The question is at which biaxial strain in the (0001) plane the volume per atom of AlBAs2 (R3m) comes to 18.24 Å³, within 0.03 Å³. It is settled by PBE calculations run in GPAW. Calculations are available at -2.25, -1.5, -0.75 and 0 % and at no other settings.

First run at 0 % gives 18.71 Å³. Stretching a crystal usually gives it more volume. With the current value too high, that points to -0.75 %, which gives 18.48 Å³.

A straight line through the last two runs reaches the target at about -1.53 %. The nearest available setting is -1.5 %, which gives 18.25 Å³. This is within the tolerance, so the search ends.